The question is at which biaxial strain in the (110) plane the maximum zone-centre phonon frequency without LO shift of Si (diamond) reaches 502.99 cm⁻¹, within 1.00 cm⁻¹. Calculations with PBE in ABINIT answer it. Runs are available only at the following settings: -1.6, -0.8, 0, +0.8 and +1.6 %.

A first calculation at +1.6 % yields 495.31 cm⁻¹. The opening run used the extreme setting at one end. Its value lay below the target. The remaining candidates all lie on one side of it. Of these, +0.8 % comes next. It yields 499.26 cm⁻¹. The last two runs define a straight line. It meets the target at about +0.04 %. At 0 %, the nearest setting, the value is 503.22 cm⁻¹. This is close enough to the target. No further runs are needed.